A target surface energy among films that contain tungsten

Here there are 15 films that contain tungsten, and the goal is the one whose surface energy comes to 2.44 J/m², within 0.10 J/m². Each candidate is calculated separately with PBEsol, using VASP.

From earlier calculations we already know the mean nearest-neighbour distance of each candidate, which is listed here:

| candidate | crystal structure | film | mean nearest-neighbour distance (Å) |
|---|---|---|---|
| WMo2Si6(001) | Immm | 19.2 Å | 2.570 |
| ReW2(001) | Fmmm | 6.6 Å | 2.641 |
| VWSi4(010) | Cmmm | 11.7 Å | 2.519 |
| CoWP(001) | Pnma | 6.7 Å | 2.235 |
| WSiC2(11-20) | P3m1 | 9.3 Å | 1.895 |
| TaWN2(100) | Imm2 | 4.3 Å | 2.091 |
| AgW3(010) | Immm | 4.4 Å | 2.645 |
| TiRu2W(110) | P4/mmm | 8.4 Å | 2.582 |
| WMoSi3Ge(110) | P4mm | 9.1 Å | 2.528 |
| WP2(100) | C2/m | 3.7 Å | 2.422 |
| IrWO5(010) | Amm2 | 7.8 Å | 1.869 |
| W2Mo3(100) | C2/m | 12.8 Å | 2.616 |
| Li4WO4(101) | I4/m | 8.7 Å | 1.878 |
| ZrWSi(010) | Ima2 | 12.5 Å | 2.566 |
| Cu5W(10-10) | P6_322 | 7.7 Å | 2.455 |

Earlier results for films that contain tungsten show that a larger mean nearest-neighbour distance mostly goes with a higher surface energy, and we use that to pick the next candidate.

Beginning with WMo2Si6(001), we get a surface energy of 2.92 J/m².

We're above the target, so we pick WP2(100), whose mean nearest-neighbour distance of 2.422 Å is smaller. That gives 1.74 J/m².

The linear estimate from the last two results is a mean nearest-neighbour distance of about 2.510 Å. Of those left, VWSi4(010) is nearest, with 2.519 Å, and it comes out at 2.60 J/m².

The value lies above the target. A crystal with a smaller mean nearest-neighbour distance should help, so Cu5W(10-10) (2.455 Å) is next, giving 2.35 J/m².

So this is the crystal we were looking for.